For GeSnO4 (C2), we searched for the pressure yielding a minimum direct gap of 1.425 eV within 0.001 eV, with each run calculated at the LDA level in GPAW 26.7.0. All calculations were carried out on structures that had been relaxed beforehand using r2SCAN. Runs can be carried out only at 0, 2.5, 5 and 7.5 GPa, with no intermediate settings.

We began at 7.5 GPa, which yields 1.413 eV.
With the first run placed at one end of the range of settings and its result too low, all remaining candidates lie on a single side. Among them, 2.5 GPa comes next, and it gives 1.425 eV.
Since this is within the tolerance, the search is complete after two runs.